To find the biaxial strain in the (0001) plane for which the density of Ni3Sn2S2 (R-3m) equals 6.88 g/cm³ within 0.01 g/cm³, we run a series of r2SCAN calculations in the unnamed plane-wave code. The choice is restricted to the settings -0.75, 0, +0.75 and +1.5 %, since runs are possible at these values only.

At 0 %, the starting point, the result is 6.95 g/cm³.

So far the value is too high. Since stretching a crystal usually lowers its density, the next run moves to the side that this points to, with +0.75 %, and gives 6.88 g/cm³. Since this lies within the tolerance, no further runs are needed.